Screening single layers for a specified ionisation energy

For 15 single layers, the aim was to find one with an ionisation energy of 6.13 eV, within 0.10 eV. The ionisation energy was obtained one candidate at a time, with HSE06 in VASP 6.6.1. Before these calculations, the structures were relaxed with r2SCAN. From earlier calculations, the following values of band gap are available for the candidates:

| candidate | band gap (eV) |
|---|---|
| BSb | 0.6 |
| Zn3NiBr8 | 3.6 |
| MgO | 4.3 |
| Hf3SnSe2S6 | 0.9 |
| GeSnS4 | 1.9 |
| WSe2 | 2.0 |
| CoCl2 | 4.1 |
| CdBi2Te4 | 1.3 |
| Mg2ZnCl6 | 6.5 |
| Zr4TeSe3S4 | 1.0 |
| In2Sb4Te3Se6 | 0.7 |
| BP | 1.4 |
| BAs | 1.2 |
| B2PN | 2.8 |
| ZrHf2TiS8 | 1.7 |

In the search, use was made of earlier results for single layers, which show that a higher ionisation energy is mostly found together with a larger band gap.

A value of 4.75 eV was obtained for BSb, the first candidate. To bring the result up, WSe2 was taken next, as its band gap of 2.0 eV is larger. It gave 5.52 eV. By a linear estimate through the last two results, the target lies at a band gap of about 3.1 eV. Among the remaining candidates, B2PN is closest, at 2.8 eV, and gave 6.15 eV. The target is met by B2PN, which gave 6.15 eV. The search took three runs.